# Finding a crystal with a given mean nearest-neighbour distance among crystals that contain caesium

Below, 13 crystals that contain caesium are examined one at a time until one has a mean nearest-neighbour distance within 0.0500 Å of 2.3316 Å. Each mean nearest-neighbour distance is calculated with PBE in Quantum ESPRESSO. Before the search, we already know the mean atomic mass of each candidate, as listed below.

| candidate | structure | mean atomic mass (u) |
|---|---|---|
| Cs2TlPb3I9 | P-3m1 | 148.93 |
| Cs2Cd3SeN2 | P6/mmm | 88.75 |
| CsRbKScH6 | F-43m | 30.85 |
| CsCu3O2 | P-3m1 | 59.26 |
| Cs2LaTa2O8 | P4/mmm | 68.82 |
| Cs2LaAgCl6 | Fm-3m | 72.53 |
| Cs3SbAsBr9 | P3m1 | 93.90 |
| CsLi3F4 | Pm-3m | 28.72 |
| CsPbBr2Cl | P4/mmm | 107.07 |
| Cs2LiOs2O6 | R-3 | 68.11 |
| Cs2Rb2PBr | R-3m | 91.27 |
| Cs3NbAl2Ge3 | P-62m | 84.83 |
| Cs2PtI6 | Fm-3m | 135.81 |

Earlier results for crystals that contain caesium show that those with a higher mean atomic mass mostly have a larger mean nearest-neighbour distance. This guides the choice of the next candidate.

We start with Cs2PtI6. Its mean nearest-neighbour distance is 3.0368 Å.

Since the result exceeds the target, the next choice is Cs3NbAl2Ge3, whose mean atomic mass of 84.83 u is lower. It yields 3.0327 Å.

The result lies above the target, so the search moves to a lower mean atomic mass. CsRbKScH6, at 30.85 u, gives 2.3262 Å.

The search therefore ends with this crystal.